# Setting the mean nearest-neighbour distance of AlAg2BS4 (I-4) by biaxial strain in the (001) plane

For AlAg2BS4 (I-4), the biaxial strain in the (001) plane is varied until the mean nearest-neighbour distance equals 2.1725 Å within 0.0008 Å. Each run is an optB88-vdW calculation in SIESTA. Calculations can be carried out for -1.5, -0.75, 0, +0.75 and +1.5 % only, and at no other setting.

Run 1 at 0 %: 2.1643 Å. Value so far: too low. Known behaviour: stretching a crystal usually moves its atoms apart. Next setting: +1.5 %, result 2.1723 Å. The target of 2.1725 Å is met within tolerance, and the search stops here.